**Search over pressure for a target density in CsSnI3 (cubic perovskite)**

The aim is to find the pressure for which CsSnI3 (cubic perovskite) has a density of 4.82 g/cm³, with a tolerance of 0.09 g/cm³. Each run is a calculation with PBE in the unnamed plane-wave code. Calculations are available only at the following settings: -1, 0, 0.3, 1.5, 3, 5, 7.5 and 10 GPa.

The search begins with a run at 0 GPa. The result is 4.26 g/cm³. Given that the value is too low and that pressure raises the density, the appropriate next setting is 0.3 GPa. It yields 4.31 g/cm³. A straight line through the last two runs reaches the target at about 3.36 GPa. The nearest setting available is 3 GPa, which gives 4.87 g/cm³. Since this is within the tolerance, the search is complete.